Search over the share of P replaced by As for InP (wurtzite), target lattice parameter a 4.3087 Å, tolerance 0.0080 Å. Method PET-OMat-S, program UPET. Runs can be set up at 0, 25, 50, 75 and 100 %. Intermediate settings are not possible.

First run at 75 %: 4.3305 Å.

Too high. One run does not show which way to go, so a second run at 50 %: 4.2893 Å.

50 % and 75 % are adjacent settings. The target 4.3087 Å lies between their results, but neither is within tolerance. Closest: 50 %, with 4.2893 Å. Linear interpolation between the two reaches the target at about 62 %.